Which of 13 films with (100) faces has an ionisation energy of 4.1 eV, within 0.1 eV? We calculate the ionisation energy with PBEsol in the unnamed code, one candidate at a time.

We start from the band gap of each candidate, which earlier calculations provide. The values are collected below.

| candidate | crystal structure | film | band gap (eV) |
|---|---|---|---|
| Sr2FeClO3(100) | P4/nmm | 3.9 Å | 0.599 |
| Pb3Te2S(100) | I4/mmm | 4.5 Å | 1.095 |
| Mg2Zn2HgSe5(100) | I-4m2 | 4.1 Å | 1.807 |
| Hf2N2O(100) | C2/m | 11.1 Å | 1.776 |
| Sr2ZnCu2S2O2(100) | I4/mmm | 7.9 Å | 0.821 |
| ThSeO(100) | P4/nmm | 4.0 Å | 2.758 |
| Mg2ZnCdSe4(100) | I-42m | 5.9 Å | 0.832 |
| Cd6TeS5(100) | C2 | 18.9 Å | 1.103 |
| Bi2SO2(100) | Pnnm | 3.8 Å | 1.648 |
| TaZn2N3(100) | Cmc2_1 | 9.7 Å | 2.154 |
| Sc4AlN5(100) | I4/m | 13.9 Å | 0.412 |
| BiVO4(100) | I4_1/amd | 3.7 Å | 3.244 |
| GaAlN2(100) | P-4m2 | 11.0 Å | 1.990 |

To choose the next candidate, we use a trend seen in earlier results for films with (100) faces: those with a larger band gap mostly have a higher ionisation energy.

For BiVO4(100), our first candidate, the calculation gives 7.4 eV.

Too high. Next is Sc4AlN5(100), whose band gap is smaller, at 0.412 eV. Its result is 3.7 eV.

The last two results, joined by a straight line, point to a band gap of about 0.718 eV. Among those left, Sr2ZnCu2S2O2(100) is closest at 0.821 eV. It gives 4.2 eV.

That meets the target of 4.1 eV within the tolerance, so this is the crystal we wanted.